Among 12 crystals that contain palladium, we look for one with a shear modulus within 2.00 GPa of 58.27 GPa. Calculations with SevenNet-l3i5 in SevenNet are run for one candidate at a time. The formation energy of the candidates, from earlier calculations, is as follows.

```json
[
  {"candidate": "TiPd7", "structure": "Fm-3m", "formation energy (eV/atom)": -0.3283},
  {"candidate": "MgPd", "structure": "CsCl type", "formation energy (eV/atom)": -0.7285},
  {"candidate": "HfPdSi2", "structure": "Pmma", "formation energy (eV/atom)": -0.5164},
  {"candidate": "Cu6PdSn", "structure": "P4/mmm", "formation energy (eV/atom)": -0.0275},
  {"candidate": "CoPdSi2Ge2", "structure": "R-3m", "formation energy (eV/atom)": -0.2821},
  {"candidate": "NiPd2PtSi4", "structure": "Pm", "formation energy (eV/atom)": -0.5489},
  {"candidate": "CoPdSi2", "structure": "Pmmn", "formation energy (eV/atom)": -0.3355},
  {"candidate": "FePd6Pt", "structure": "P4/mmm", "formation energy (eV/atom)": -0.0085},
  {"candidate": "NiPd", "structure": "Imma", "formation energy (eV/atom)": 0.0461},
  {"candidate": "Sr2PdSe3", "structure": "Immm", "formation energy (eV/atom)": -1.3788},
  {"candidate": "Co3PdSi3Ge", "structure": "Pm", "formation energy (eV/atom)": -0.4552},
  {"candidate": "Ni3PdSi3Ge", "structure": "Pm", "formation energy (eV/atom)": -0.4564}
]
```

In crystals that contain palladium, as earlier results show, the shear modulus is mostly higher where the formation energy is higher. This points to which candidate to take.

Our first choice is HfPdSi2, and its shear modulus is 40.10 GPa. This is too low, so the next candidate should have a higher formation energy: Cu6PdSn, with -0.0275 eV/atom. It gives 35.22 GPa. This runs against the rule of thumb: Cu6PdSn takes us further from the target. Other factors besides the formation energy play a part, so the search goes on. To bring the value up, we pick a crystal whose formation energy is higher: NiPd, at 0.0461 eV/atom. The result is 63.55 GPa. The value exceeds the target, which points to a crystal with a lower formation energy. FePd6Pt has -0.0085 eV/atom, and its calculation gives 57.12 GPa. The search is therefore complete after four runs, and this crystal is the answer.